We want the biaxial strain in the (001) plane at which the strain normal to the plane of W3Mo5N8 (Cm) reaches −0.7 %, within 0.1 %, and we find it with PBEsol calculations in VASP 6.6.1. Here the calculations cover -2, -1, +1 and +2 % and no other settings.

The first run, at −2 %, gives 1.2 %. Right now we are too high. Here the physics helps: a crystal that is stretched in a plane usually gets thinner across it. That points us to −1 %, which gives 0.6 %. A straight line through the last two runs hits the target at about +1.2 %. The nearest setting we can use is +1 %, and it gives −0.7 %. That is within the tolerance, so we stop here after three runs.